Which of 12 crystals of space group R3 has a formation energy of −0.398 eV/atom within 0.080 eV/atom is determined by PBE calculations in Quantum ESPRESSO, one candidate at a time. Each candidate's volume per atom, as obtained in earlier calculations, is given in the table.

```
candidate      volume per atom (Å³)
Mg2GeSnO6                     10.88
NaTi2BiO6                     12.15
Ge3Sn3P8                      23.01
Li2BiSbO6                     12.49
Ba3Al3SiGe2H3                 21.56
YGaIn2O6                      12.69
YCr2BiO6                      12.67
MgZn5O6                       12.30
MgSeO                         15.20
GaIn2BiSe6                    26.88
Sc3InO6                       12.21
FeNi2SbO6                     10.45
```

The choice is guided by earlier results for crystals of space group R3: where the volume per atom is larger, the formation energy is mostly higher as well. The search begins with Sc3InO6, at −3.015 eV/atom. Since the value falls short of the target, GaIn2BiSe6 follows, with a larger volume per atom (26.88 Å³) and a result of −0.396 eV/atom. This lies within tolerance, so this crystal is the one sought.